Finding the biaxial strain in the (001) plane at which KNa3Ga6 (I4mm) reaches a chosen volume per atom

For KNa3Ga6 (I4mm), the question is what biaxial strain in the (001) plane gives a volume per atom of 21.86 Å³, within 0.10 Å³. Runs at different settings were calculated in the unnamed plane-wave code with LDA. Calculations can only be carried out at the following settings: -3, -1.5, 0, +1.5 and +3 %.

Starting at 0 %, the calculated value is 22.87 Å³.

Because stretching a crystal usually gives it more volume, and the value at this point is too high, it makes sense to move to -3 %. This run gave 21.83 Å³.

This result is close enough to the target of 21.86 Å³, and the search stops after two runs.

Interpolation between the runs gives about -2.91 % as the setting for exactly 21.86 Å³.